The aim here is to find the shear strain between [010] and [100] at which the minimum direct gap of Sc2TaNbO8 (P2) equals 3.60 eV to within 0.01 eV. The calculations use LDA as implemented in SIESTA. The crystal structures used in these calculations had previously been relaxed with r2SCAN. Calculations are available only at 0, +2.25, +4.5 and +6.75 %.

The initial run is made at 0 % and gives 3.56 eV. A value that is too low at the extreme setting of the range leaves only one direction open. The search continued with +4.5 % and obtained 3.60 eV. This meets the target 3.60 eV within the tolerance, and no further run is needed.